Searching films with (100) faces for a target ionisation energy

The aim is an ionisation energy of 5.4 eV, within 0.1 eV, among 10 films with (100) faces. Each candidate gets its own PBEsol calculation in VASP 6.6.1. The table below collects the band gap of each candidate, known from previous calculations.

```
candidate,crystal structure,film,band gap (eV)
Zn4CdSe4S(100),Imm2,8.0 Å,1.8
AlGa2As2P(100),I-4m2,4.0 Å,1.6
BaCu2S2(100),I4/mmm,7.7 Å,0.5
ZnCd2SeS2(100),Imm2,6.1 Å,1.8
HfTiO4(100),C2/m,15.1 Å,2.2
AlGaS3(100),C2/m,22.7 Å,0.8
SiGe(100),I-4m2,"5.9 Å, H-capped",1.3
Ga3SbAs2(100),C2,12.4 Å,0.6
Pb5Te2Se3(100),C2/m,19.1 Å,0.6
SiGeO4(100),Cmmm,6.1 Å,3.2
```

Among films with (100) faces, a larger band gap has mostly gone with a higher ionisation energy in earlier results, so the choice is made with that in mind. SiGe(100) is calculated first and gives 4.7 eV. Below target, so the next pick is Zn4CdSe4S(100), whose band gap, 1.8 eV, is larger. Result: 5.8 eV. The linear estimate from the last two results is a band gap of about 1.6 eV. Of the crystals left, AlGa2As2P(100), at 1.6 eV, is nearest, and it gives 5.4 eV. Close enough to 5.4 eV. This crystal is the one, found after three runs.